**Data for crystals that contain yttrium: locating a given effective electron mass**

An effective electron mass of 0.485 mₑ, to within 0.020 mₑ, is sought among 12 crystals that contain yttrium. Each candidate in turn is calculated with PBEsol in Quantum ESPRESSO. Each structure had first been relaxed with PBE. For each candidate, the minimum direct gap is already known from previous calculations and is tabulated below.

```
candidate          minimum direct gap (eV)
LaYAl2O6 (R32)                        4.56
LaYGa2O6 (P4/mmm)                     3.07
YGaBN3 (P3m1)                         1.31
YAl2InN4 (P3m1)                       1.35
YSc2InN4 (I4/mmm)                     0.65
YGa2N3 (P3m1)                         1.28
YTl2AuCl6 (Fm-3m)                     2.45
Y2ZrO5 (Cmcm)                         4.36
YSc3InN5 (R3m)                        1.29
Y2InN3 (P-3m1)                        1.94
YScGaN3 (P3m1)                        1.77
YCuO2 (P6_3/mmc)                      2.61
```

Previous work on crystals that contain yttrium shows that a larger minimum direct gap usually goes with a larger effective electron mass. Within crystals that contain yttrium, this serves as a guide when choosing which candidate to calculate.

The first candidate is LaYGa2O6, with an effective electron mass of 0.541 mₑ. Too high, so the search moves to a smaller minimum direct gap. YCuO2, at 2.61 eV, yields 0.724 mₑ. The value for YCuO2 departs from the target, contrary to expectation from its minimum direct gap. Other factors play a part, and the search proceeds. Since the result exceeds the target, YScGaN3 is chosen next for its smaller minimum direct gap of 1.77 eV. Its value is 0.362 mₑ. A straight line through the last two results puts the target at a minimum direct gap of about 2.06 eV. Of the candidates left, Y2InN3 comes closest (1.94 eV), and it gives 0.421 mₑ. The result is below the target, which points to a crystal with a larger minimum direct gap. YTl2AuCl6, whose minimum direct gap is 2.45 eV, gives 0.478 mₑ. The search therefore ends here, after five runs, with this crystal as the answer.